Task: find the biaxial strain in the (001) plane that gives Mg6Zn2Te7Se (Imm2) a mean nearest-neighbour distance of 2.6581 Å, within 0.0010 Å. The answer comes from PBEsol calculations done in VASP 6.6.1. Runs can only be done at -2.25, -1.5, -0.75 and 0 %.

Starting at -0.75 %, the calculation gives 2.6670 Å.
So far the result is too high. It is known that stretching a crystal usually moves its atoms apart. This points to -1.5 % as the next setting, which gives 2.6574 Å.
This is within the tolerance. The search is complete.